### Worked exercise: screening crystals of space group I4/mmm for a given elastic constant C11

Out of 8 crystals of space group I4/mmm, the aim was to find one with an elastic constant C11 of 153.2 GPa, allowing 3.0 GPa. Candidates were calculated one after another with AM05 in SIESTA.

From earlier calculations, the formation energy was available for all candidates, as shown here.

```
candidate,formation energy (eV/atom)
SrCu2S2,-0.9551
CaCu2S2,-0.8826
Cu2PbS2,-0.2467
Li2GeN2,-0.1696
BaCu2S2,-0.9980
Bi2SeO2,-0.9810
Sc2SeO2,-2.9998
Sn5Te4S,-0.3124
```

Earlier data on crystals of space group I4/mmm showed a higher formation energy mostly paired with a lower elastic constant C11. The next candidate was chosen with this in mind.

A first run was made for Cu2PbS2, giving 130.5 GPa. The last value fell short of the target, so CaCu2S2, with its lower formation energy of −0.8826 eV/atom, was calculated next, giving 153.5 GPa. This crystal fell within the tolerance, so the search was complete after two runs.